### Searching crystals that contain beryllium for a wanted volume per atom

The question is which of 11 crystals that contain beryllium has a volume per atom of 10.689 Å³, to within 0.800 Å³. To answer it, we calculate the volume per atom candidate by candidate, using PBE in the unnamed code. Before we start, the table shows the known mean atomic mass of every candidate.

\begin{tabular}{lr}
\hline
candidate & mean atomic mass (u) \\
\hline
Be3TeF4 (P1) & 28.83 \\
Be3TeSe2 (Cmc2\_1) & 52.10 \\
Y2Be2N (P-3m1) & 41.97 \\
Be3S2 (R-3m) & 18.23 \\
Be3Te2Se (P6/mmm) & 60.20 \\
BePt (rock salt) & 102.05 \\
ZnBe3Te4 (P-4m2) & 75.35 \\
Eu2BeAs2 (P4/mmm) & 92.56 \\
BeS (Cmmm) & 20.54 \\
Be2Si (I4\_1/amd) & 15.37 \\
Zn7BeO8 (Cm) & 37.17 \\
\hline
\end{tabular}

We can use a trend seen in earlier results for crystals that contain beryllium. Those with a higher mean atomic mass mostly have a larger volume per atom, which tells us where to look. The first candidate is Be3S2, which gives 12.435 Å³. We are above the target, which points to a lower mean atomic mass. The next candidate is Be2Si, with a mean atomic mass of 15.37 u, and it gives 11.229 Å³. That is the crystal we wanted. The search ends here.